### A worked example: biaxial strain in the (10-10) plane and the density of Li4NCl (R-3m)

Our question: at what biaxial strain in the (10-10) plane does the density of Li4NCl (R-3m) reach 1.754 g/cm³, within 0.009 g/cm³? We answer it with PET-OMat-S+D3(BJ) calculations in UPET. The answer must come from the settings we can actually run. Those are -1.5, 0, +1.5 and +3 %, and only those.

First try: 0 %. This gives 1.819 g/cm³.

So far the value is too high. Since stretching a crystal usually lowers its density, the search moves to +1.5 %. That run gives 1.777 g/cm³.

A linear estimate from the last two runs puts the target near +2.3 %. We take the closest setting we have, +3 %. The result is 1.734 g/cm³.

The search ends without a match. Settings +1.5 % and +3 % are neighbours, and the target of 1.754 g/cm³ falls between their results. Neither result is close enough. The nearer one is +3 %, at 1.734 g/cm³. Drawing a straight line between them, we would expect the target at about +2.3 %.